At which pressure does the lattice parameter a of ScAl3O6 (P-3m1) come to 3.0316 Å, within 0.0020 Å? We determine this with rigid-ion Morse in LAMMPS. The available settings are 0, 4, 8 and 12 GPa, and no others.

At 0 GPa, the first run yields 3.0606 Å. The current result is too high. It is known that pressure usually shortens the lattice parameters. The search accordingly steps to 8 GPa, where the value becomes 3.0314 Å.

The value falls within the tolerance, and the search concludes here. The runs, interpolated, give about 7.95 GPa for exactly 3.0316 Å.